This search goes through 15 crystals of space group R3 until one reaches a band gap of 1.586 eV within 0.100 eV. Calculations use r2SCAN+rVV10 in VASP 6.6.1, one candidate at a time. The geometries used here were relaxed with PBEsol in a separate step.

The mean atomic mass of each candidate is already known:

\begin{tabular}{lr}
\hline
candidate & mean atomic mass (u) \\
\hline
BaFe2SnO6 & 46 \\
Li2NbBiO6 & 41 \\
AlGaIn2O6 & 42 \\
AlGaIn2Se6 & 80 \\
ScFeBi2O6 & 61 \\
InFe3O6 & 38 \\
AlGaIn2S6 & 52 \\
MnGa3Co3Pb & 81 \\
BaTiFe2O6 & 39 \\
Al4NiPt3 & 94 \\
HfZn2SnO6 & 52 \\
Al4NiAg3 & 61 \\
LaFe2BiO6 & 56 \\
Ga3FeO6 & 36 \\
Li2TaNbO6 & 38 \\
\hline
\end{tabular}

Earlier results for crystals of space group R3 show that those with a higher mean atomic mass mostly have a smaller band gap. This guides the choice of the next candidate.

The first candidate is InFe3O6, with a band gap of 1.417 eV. The value falls short. Ga3FeO6, with a lower mean atomic mass of 36 u, is tried next and gives 1.648 eV. With this result, the sought crystal is found and the search is complete.